Search over pressure for a chosen volume per atom of ZrHfNb2Si4 (Pmmm)

The target was a volume per atom of 15.394 Å³ for ZrHfNb2Si4 (Pmmm), within 0.040 Å³, reached by varying the pressure. The calculations used PBEsol in VASP 6.6.1. Runs were possible only at 0, 3, 6 and 9 GPa.

Run 1 was made at 6 GPa and gave 15.687 Å³.

The last value came out too high. As pressure lowers the volume per atom, the appropriate side was clear, and 9 GPa produced 15.421 Å³. This was close enough to 15.394 Å³ to end the search. In total it took two runs.